This search goes through 12 crystals of space group P4/mmm that contain nitrogen to find one whose lattice parameter a is 3.318 Å, within 0.040 Å. Candidates are run one at a time with rSCAN in VASP 6.6.1. For every candidate, the mean atomic mass is known beforehand and given below.

```
candidate,mean atomic mass (u)
TaPbNO2,86.83
YAlN2,35.98
PbSbNO2,74.99
ScBN2,20.95
ScGaN2,35.67
NbPbNO2,69.22
VPbNO2,60.83
YInN2,57.94
Li2PbAsN,62.00
YScN2,40.47
ScAlN2,24.99
YGaN2,46.66
```

In earlier results for crystals of space group P4/mmm that contain nitrogen, the lattice parameter a has mostly been larger where the mean atomic mass is higher, so the mean atomic mass serves as a guide for picking candidates.

For the first candidate, PbSbNO2, the calculation gives 4.042 Å.

That is too high, so the next candidate has a lower mean atomic mass: YScN2, with 40.47 u. It gives 3.337 Å.

This crystal therefore meets the target of 3.318 Å, and the search is complete after two runs.